Search over pressure for a target lattice parameter a in BaMoO3 (cubic perovskite)

This search aimed to find the pressure that brings the lattice parameter a of BaMoO3 (cubic perovskite) to 4.0237 Å, within 0.0020 Å. All runs used PET-MAD-S 1.6 in UPET. The possible settings were 0, 2, 4 and 6 GPa, and runs were restricted to these.

A first run was made at 0 GPa and gave 4.0400 Å.
Because pressure usually shortens the lattice parameters and the last result was too high, the next setting followed directly: 4 GPa. Its run gave 4.0091 Å.
A straight line through the last two runs reached the target at about 2.1 GPa. The nearest available setting was 2 GPa, which gave 4.0242 Å.
With that, the target was met and the search was closed.

Below, the runs described so far are listed in the order they were carried out.

| pressure (GPa) | a (Å) |
|---|---|
| 0 | 4.0400 |
| 4 | 4.0091 |
| 2 | 4.0242 |